Which of 12 crystals of three elements has an effective electron mass of 0.274 mₑ, within 0.040 mₑ? The effective electron mass is calculated with PBE in Quantum ESPRESSO 7.5, one candidate at a time. Before these calculations, the crystal structures were relaxed with PBEsol.

Earlier calculations already give the minimum direct gap of each candidate:

```
candidate,minimum direct gap (eV)
TiGeO4 (P-4m2),2.1
NaYF4 (R-3m),6.9
YGaN2 (P3m1),1.2
Ca2GeO4 (P6_3mc),3.0
Si5SnC6 (P3m1),2.4
TlBiI4 (Cmmm),1.0
AlBO3 (R-3c),6.0
MgSiO3 (R32),5.4
Si3SnO8 (P3m1),3.2
Y3TaO7 (C222_1),3.9
Cs4TiSe4 (P-43m),2.2
Mg4TeSe3 (P3m1),1.7
```

Previous results for crystals of three elements point to a simple pattern. Where the minimum direct gap is larger, the effective electron mass is mostly larger as well, and the search follows that.

1. We start with Y3TaO7. Its effective electron mass comes out at 1.145 mₑ.
2. The result is above the target. Moving to a smaller minimum direct gap, we try TlBiI4 (1.0 eV), which gives 0.300 mₑ.

This crystal meets the target, so the search is done.